This search looked among 11 crystals that contain tantalum for one with a formation energy of -0.4700 eV/atom, within 0.1000 eV/atom. Candidates were calculated one after another using LDA in VASP. The mean atomic mass of every candidate was already known and is listed below.

```
candidate           mean atomic mass (u)
Ba2TiTaO6 (P4/mmm)                  59.9
ScTaO4 (P-4m2)                      48.3
Ta2NbRuO8 (Cmmm)                    57.0
TaAlOs2 (Heusler)                  147.1
TiTaN2 (P-6m2)                      64.2
Ti2TaCu3 (P3m1)                     77.9
Na2TaNbO6 (P4/mmm)                  41.6
Ca2TaAlO6 (I4/m)                    38.4
TaNbCN (P4/mmm)                     75.0
TaNbP2O8 (I-4m2)                    38.6
TaNbWC3 (P3m1)                      82.3
```

Earlier results for crystals that contain tantalum showed that those with a higher mean atomic mass mostly had a higher formation energy. This guided the choice of candidates.

The search began with TiTaN2, whose formation energy came out as -1.8200 eV/atom. The result was below the target, and the next candidate was chosen with a higher mean atomic mass. This was TaNbWC3 (82.3 u), which gave -0.3782 eV/atom. This crystal satisfied the target within the tolerance, and no further candidates were checked.